We are given 11 crystals of four elements and need one with a mean nearest-neighbour distance of 2.71 Å, to within 0.03 Å. Candidates are calculated one by one using PET-OMAD-S in UPET 0.3.1. We start from the mean atomic mass, which is known for all candidates:

| candidate | structure | mean atomic mass (u) |
|---|---|---|
| LiZnPSe4 | I-4 | 59.9 |
| ZrSi2Ge2C | P3m1 | 50.8 |
| MgIn4CdTe8 | F-43m | 115.5 |
| Ba2CuIO2 | R-3m | 82.9 |
| Zn5TeSe3S | Imm2 | 72.3 |
| NaSrTa2O6 | Cmmm | 56.9 |
| Cs2TiBr3Cl3 | R3m | 73.3 |
| Ru2Mo2CN3 | P3m1 | 56.0 |
| Sc3Ga2InN6 | C2 | 39.4 |
| ZrPbBiN | P3m1 | 130.4 |
| Sn4TeSeS2 | Pmmm | 93.2 |

To guide the choice, we use a trend from earlier results for crystals of four elements: those with a higher mean atomic mass mostly have a larger mean nearest-neighbour distance.

Starting with Sc3Ga2InN6, the calculation gives a mean nearest-neighbour distance of 2.17 Å.

To bring the value up, the next candidate has a higher mean atomic mass: Sn4TeSeS2 (93.2 u). It returns 2.94 Å.

A straight line through the last two results puts the target at a mean atomic mass of about 77.1 u. Of the remaining candidates, Cs2TiBr3Cl3 (73.3 u) comes nearest and gives 2.69 Å.

With this crystal the search ends after three runs.